**Screening crystals that contain platinum by transverse speed of sound**

We search 13 crystals that contain platinum for a transverse speed of sound of 2.618 km/s, within 0.070 km/s, calculating one candidate at a time with MACE-MPA-0 in MACE.

We know the volume per atom of every candidate from earlier calculations. The table shows them.

| candidate | structure | volume per atom (Å³) |
|---|---|---|
| NiPd3Pt2Si2Ge | Pm | 14.3 |
| Y4Pt4GeSn3 | P-43m | 24.5 |
| Fe2Ni9Pt | P4/mmm | 11.5 |
| Fe3Ni8Pt | Pmmm | 11.6 |
| CoNi2Pt | C2/m | 12.3 |
| Pt6Si2Ge | P31m | 15.3 |
| Co2Ni9Pt | P4/mmm | 11.4 |
| CoPt | P4/mmm | 13.5 |
| PtRu3 | Cu3Au type | 14.2 |
| Ni2Pd3PtSi3 | Amm2 | 13.4 |
| PtRhPb4 | Cmme | 23.7 |
| Al3NiCuPt | P3m1 | 13.2 |
| Fe2CoPt | P4mm | 12.9 |

Here the volume per atom helps us. For crystals that contain platinum, earlier results show that a larger volume per atom mostly means a lower transverse speed of sound, so we pick candidates accordingly.

We try Y4Pt4GeSn3 first and find 1.462 km/s.

That lands too low. We choose Pt6Si2Ge, which has a smaller volume per atom of 15.3 Å³, and get 1.603 km/s.

That is too low, so we pick a crystal with a smaller volume per atom: Co2Ni9Pt, at 11.4 Å³, which gives 3.170 km/s.

Fitting a straight line to the last two results, we land at a volume per atom of roughly 12.8 Å³. Among those left, Fe2CoPt is closest with 12.9 Å³, and it gives 2.570 km/s.

This crystal meets 2.618 km/s, and we need to look no further.